# Finding the strain along [010] under uniaxial stress that gives GaIn5P6 (Pm) a chosen volume per atom

For GaIn5P6 (Pm), we look for the strain along [010] under uniaxial stress that gives a volume per atom of 24.23 Å³ (within 0.03 Å³). Calculations with PET-OMat-S+D3(BJ) in UPET will tell us. Our choice is limited to -4.5, -3, -1.5 and 0 %. Any other setting is outside what we can compute.

We begin with a run at 0 %. It returns 24.61 Å³. Physics tells us that stretching a crystal usually gives it more volume. The value is too high, so we step to -1.5 %. The result is 24.44 Å³. Draw a straight line through the last two runs. It reaches the target at about -3.4 %. The nearest available setting is -3 %. It gives 24.25 Å³. That meets the tolerance. No further runs are needed.